Which of these 11 crystals that contain lanthanum has a transverse speed of sound of 2.0 km/s, within 0.1 km/s? The transverse speed of sound is calculated for one candidate at a time with PBEsol in the unnamed code.

For reference, the table below gives the mean nearest-neighbour distance of the candidates, taken from earlier calculations.

| candidate | structure | mean nearest-neighbour distance (Å) |
|---|---|---|
| La2CuAg | P4/mmm | 3.1296 |
| NaLaTi2O6 | P4/mmm | 2.0754 |
| K2La2Si3O10 | I4/mmm | 1.9353 |
| La2ReO5 | P4/n | 2.0854 |
| LaSc2S4Cl | P4/mmm | 2.5268 |
| LaInSe3 | Pnma | 2.7524 |
| NaLaZr2O6 | P4/mmm | 2.2066 |
| LaGa3Rh | I4mm | 2.5984 |
| KLaMoO4 | P4/nmm | 2.1269 |
| La2Br5Cl | Pm | 3.0220 |
| La2BrCl5 | Pm | 2.9282 |

Among crystals that contain lanthanum, a larger mean nearest-neighbour distance has mostly gone with a lower transverse speed of sound in earlier results. That guides the choice here. First up is La2CuAg, with a transverse speed of sound of 1.5 km/s. The result is too low. We move to La2BrCl5, whose mean nearest-neighbour distance is smaller at 2.9282 Å, and get 2.1 km/s. Found it after two runs. The search ends.